At which share of Zn replaced by Hg does the mean nearest-neighbour distance of ZnTe (zinc blende) reach 2.79 Å, within 0.02 Å? This is answered here by calculations with r2SCAN+SOC in the unnamed code. For this question, results exist at 0, 25, 50, 75 and 100 % only.

We begin at 75 %, where the calculation gives 2.73 Å. That lies too low. To learn which way the value moves, a second run is made at 25 %. It gives 2.68 Å.

That moved away from the target. We therefore turn to the other side and try 100 %, obtaining 2.84 Å. For this case no setting is good enough. The target of 2.79 Å lies between the results for 75 % and 100 %, neighbours in the list of settings, and both miss it by more than the tolerance. 100 % comes closest, at 2.84 Å, and a straight line through the two results meets the target at about 89 %.